To find the biaxial strain in the (110) plane at which GaBP2 (P-4m2) has a volume per atom of 16.164 Å³ (within 0.030 Å³), I ran WC calculations in GPAW 26.7.0. We can run the calculations at -1.2, 0, +1.2 and +2.4 % and at no other setting.

The first run, at 0 %, gives 15.735 Å³.

So far the value is too low. The next setting follows from the fact that stretching a crystal usually gives it more volume, which points to +2.4 %. Its result is 16.163 Å³. That is within the tolerance, so the search stops here.